# Locating a desired bulk modulus among crystals that contain indium

Among 14 crystals that contain indium, one with a bulk modulus of 55.7 GPa, within 1.0 GPa, was sought by calculating candidates in sequence with VASP and PBEsol. The table below lists the volume per atom of each candidate, taken from earlier calculations.

| candidate | structure | volume per atom (Å³) |
|---|---|---|
| Al3In2P5 | R3m | 22.3 |
| InCd2AuSe4 | I-42m | 27.7 |
| LiInSe2 | R-3m | 21.1 |
| Al3In2P5 | Imm2 | 22.2 |
| ScInO3 | R32 | 12.2 |
| AlIn2P3 | I-4m2 | 23.6 |
| AlIn2As3 | Imm2 | 26.3 |
| GaIn4As3P2 | R3m | 26.0 |
| Al2In2Sb3As | Pm | 30.1 |
| In2BiAs | I-42d | 32.7 |
| In2BrCl | R-3m | 32.4 |
| Ga3InSb2P2 | Fmm2 | 25.4 |
| In4Sb3P | P-4m2 | 32.1 |
| GaInBiAs | Pmm2 | 29.8 |

Earlier results show a tendency among crystals that contain indium: a larger volume per atom mostly goes with a lower bulk modulus. This served as a guide for the choice.

I began with In4Sb3P, which gave 47.0 GPa.

With the result too low, a smaller volume per atom was called for, and Al2In2Sb3As (30.1 Å³) came next, giving 49.5 GPa.

I estimated the required volume per atom at about 25.1 Å³ with a straight line through the last two points. Ga3InSb2P2, at 25.4 Å³, was the closest match left and gave 60.8 GPa.

From the last two results, a linear estimate pointed to a volume per atom of about 27.5 Å³. Among the remaining candidates, InCd2AuSe4 was closest, with 27.7 Å³, and its result was 55.9 GPa.

That places the crystal within the tolerance, and the search among the candidates ended there.